For BN (zinc blende), the biaxial strain in the (001) plane is varied until the mean nearest-neighbour distance equals 1.557 Å within 0.002 Å. Each run is a PBE calculation in CP2K. Calculations can be carried out for -2, -1, 0, +1 and +2 % only, and at no other setting.

The search starts at -1 %, which gives 1.563 Å.

Stretching a crystal usually moves its atoms apart. With the value too high, this points to -2 % as the next setting. Result: 1.554 Å. The results for the adjacent settings -2 % and -1 % enclose 1.557 Å, yet each lies outside the tolerance. The closest result belongs to -2 % and amounts to 1.554 Å. Joining the two results by a straight line gives an estimate of about -1.7 % for the target.